### Looking for the biaxial strain in the (001) plane that gives Al2AsP (Pmn2_1) the wanted mean nearest-neighbour distance

This search looks for the biaxial strain in the (001) plane that brings the mean nearest-neighbour distance of Al2AsP (Pmn2_1) to 2.391 Å (tolerance 0.001 Å). Calculations use PBEsol in VASP. The available settings are limited to -0.8, 0, +0.8 and +1.6 %, and the answer must be sought among these.

Starting point +0.8 %, result 2.401 Å. The value so far is too high. Since stretching a crystal usually moves its atoms apart, the next run uses -0.8 %, which gives 2.379 Å.

The linear estimate says about +0.07 %. We ran the nearest available setting, 0 %, and got 2.391 Å. That matches 2.391 Å within the tolerance. Search finished.